Determination of the share of As replaced by Sb required for a target mean nearest-neighbour distance in GaAl3As4 (Amm2)

The mean nearest-neighbour distance of GaAl3As4 (Amm2) was calculated with VASP 6.6.1 at the PBEsol level for several values of the share of As replaced by Sb, until a value of 2.524 Å was reached within 0.010 Å. The available settings are restricted to 0, 25, 50, 75 and 100 %.

A first run at 0 % gave 2.457 Å. The first run was performed at an end of the range of settings and fell short of the target. The remaining candidates therefore lay on one side only, and the calculation was repeated with 50 %, giving 2.530 Å. With this value, the target is reproduced within the tolerance, and the search was terminated. Interpolation between the runs places a value of exactly 2.524 Å at about 45.9 %.